## Share of Cr replaced by Mo and the mean nearest-neighbour distance of Cr (bcc)

For Cr (bcc), the question was at which share of Cr replaced by Mo its mean nearest-neighbour distance would equal 2.525 Å, within 0.020 Å. It was answered with LAK calculations run in VASP. Runs were possible only at 0, 25, 50 and 75 %.

The search began at 50 %, which gave 2.637 Å.

Since the result was too high and a single run did not show the direction, 75 % was tried next. The value there was 2.706 Å.

The straight line through the two latest points met the target at about 9 %. At 0 %, the nearest available setting, the result was 2.480 Å.

A straight line through the last two runs reached the target at about 15 %. The nearest available setting was 25 %, which gave 2.563 Å.

Between the adjacent settings 0 % and 25 %, the result passed through 2.525 Å without either value landing within the tolerance. The recorded best was 25 %, with 2.563 Å. On a straight line between the two results, the target would be reached at about 14 %.